**On the strain along [100] under uniaxial stress required for a given transverse strain of GaAlAs2 (Cm)**

At what strain along [100] under uniaxial stress does the transverse strain of GaAlAs2 (Cm) reach 0.37 %, to within 0.03 %? This question is addressed here by calculations with PBEsol in GPAW 26.7.0. The set of settings at which calculations were possible is limited to -1.6, -0.8, +0.8 and +1.6 %.

The search begins at -0.8 %, where the value obtained is 0.18 %. Given that the present result is too low, and given that a crystal that is stretched in one direction usually shrinks across it, the appropriate next setting is -1.6 %. It gives 0.36 %. The result is therefore within the tolerance, and the search concludes.